This entry searches for the biaxial strain in the (001) plane at which CaIn2Si2 (P4mm) has a mean nearest-neighbour distance of 2.786 Å, within 0.001 Å. All runs use PBEsol in Quantum ESPRESSO. Runs are available only at 0, +1, +2 and +3 %.

The first run is at +3 %. It gives 2.792 Å. The value so far is too high. Since stretching a crystal usually moves its atoms apart, the next setting is +1 %. It gives 2.783 Å.

A straight line through the two latest runs meets the target at about +1.7 %. At +2 %, the nearest setting, the run gives 2.788 Å. Settings +1 % and +2 % bracket the target of 2.786 Å. Both miss the tolerance. +2 % comes closest, with 2.788 Å. The target would be reached at about +1.6 % on a straight line between them.

For reference, the table repeats all runs in the order they were carried out.

| strain (%) | mean nearest-neighbour distance (Å) |
|---|---|
| 3 | 2.792 |
| 1 | 2.783 |
| 2 | 2.788 |